Which of 8 crystals that contain chromium has a density of states near the Fermi level of 0.33 states/eV per atom, within 0.04 states/eV per atom? We calculate the density of states near the Fermi level with PW91 in VASP 6.6.1, one candidate at a time. The crystal structures were relaxed beforehand with PBEsol, a different method from the one used for these calculations.

The table below lists the mean atomic mass of each candidate, which is already known.

\begin{tabular}{lrr}
\hline
candidate & structure & mean atomic mass (u) \\
\hline
CrNi3 & Fm-3m & 57.0 \\
Cr2AsP & Pmn2\_1 & 52.5 \\
VCr3B3C & Amm2 & 31.4 \\
Cr2GaC & P6\_3/mmc & 46.4 \\
CrC & WC type & 32.0 \\
K4CrCuS4 & I222 & 40.0 \\
CrNi3 & R-3m & 57.0 \\
CrNi3 & P-6m2 & 57.0 \\
\hline
\end{tabular}

In earlier results for crystals that contain chromium, the mean atomic mass and the density of states near the Fermi level mostly rise together, so a higher mean atomic mass points to a higher density of states near the Fermi level. This guides the choice.

1. First, we calculate CrNi3 (Fm-3m). The result is 1.17 states/eV per atom.
2. That is too high. Moving to a lower mean atomic mass, we take CrC, whose mean atomic mass is 32.0 u. Its result is 0.33 states/eV per atom.

With a result this close to 0.33 states/eV per atom, this crystal is the answer, found after two runs.